**Search over pressure for a target c-axis lattice thermal conductivity at 300 K of AlN (wurtzite)**

Calculations with PBEsol in VASP are used to find the pressure at which the c-axis lattice thermal conductivity at 300 K of AlN (wurtzite) comes to 283.89 W/(m K), within 8.00 W/(m K). Only the settings 0, 5, 10 and 20 GPa are available for the runs.

A first run was made at 20 GPa, giving 454.78 W/(m K). As the value from the first run, made at the edge of the available settings, was too high, only settings on one side are left to be considered. The run with 10 GPa gives 380.32 W/(m K).

A straight line through the last two runs reaches the target at about -3.0 GPa. The nearest available setting, 0 GPa, was run next and gave 288.34 W/(m K). The tolerance is met, so the search is ended here.